**The effective hole mass across crystals that contain aluminium and the crystal closest to a target**

We are looking among 13 crystals that contain aluminium for one with an effective hole mass of 2.716 mₑ, give or take 0.100 mₑ. Each candidate is calculated separately with LDA in CP2K. Earlier calculations give the minimum direct gap of each candidate. The table below lists them.

| candidate | structure | minimum direct gap (eV) |
|---|---|---|
| ScAlN2 | R-3m | 2.454 |
| Sc2Al2GaAs5 | Imm2 | 1.004 |
| AlGa4P5 | R3m | 1.702 |
| AlGaB2N4 | Pmm2 | 2.846 |
| Al3As2P | Imm2 | 1.576 |
| Al5InP6 | C222 | 1.536 |
| AlGa2As2P | P3m1 | 1.046 |
| Al2GaIn2P5 | Cm | 1.546 |
| YAlCO | P6_3mc | 2.066 |
| Sc2AlN3 | I-4m2 | 2.290 |
| Al2InF9 | P4/mmm | 4.881 |
| Al5GaAs3P3 | P3m1 | 1.507 |
| Al2GeSe | I-42d | 1.313 |

We can use what is known for crystals that contain aluminium. In earlier results, those with a larger minimum direct gap mostly had a larger effective hole mass, so that is how we pick.

For AlGa2As2P, the first candidate, the effective hole mass is 0.144 mₑ. Since that is too low, we choose AlGaB2N4, with a larger minimum direct gap of 2.846 eV, and obtain 0.916 mₑ. Below the target, so a larger minimum direct gap is next: Al2InF9 with 4.881 eV. Result: 2.776 mₑ. That is close enough to 2.716 mₑ. This crystal is the answer, and the search took three runs.